At which pressure does the lattice parameter c of CdCu2SiSe2S2 (Fmm2) come to 10.46 Å, within 0.01 Å? I tried to answer this with PBEsol calculations in GPAW 26.7.0. The settings available to me were limited to 0, 0.5, 1 and 2 GPa.

The first calculation, at 1 GPa, comes out at 10.52 Å. So far the value was too high. It is well established that pressure usually shortens the lattice parameters, so the next setting to try was 2 GPa, and it gave 10.46 Å. This falls within the tolerance, and I stopped there.